Tuning the biaxial strain in the (0001) plane to reach a chosen volume per atom for MoP (WC type)

Using PET-MAD-S 1.6 in UPET, we searched for the biaxial strain in the (0001) plane at which the volume per atom of MoP (WC type) equalled 14.231 Å³ within 0.030 Å³. Calculations were limited to the settings -3, -2, -1 and 0 %.

At 0 %, the first calculation gave 14.421 Å³. Given a value that was too high, and given that stretching a crystal usually gives it more volume, the search moved to −2 %. The calculation returned 14.018 Å³. From the last two runs, a linear estimate put the target at about −0.9 %. The nearest setting we could use was −1 %. It gave 14.222 Å³. With the result inside the tolerance around the target of 14.231 Å³, the search finished after three runs.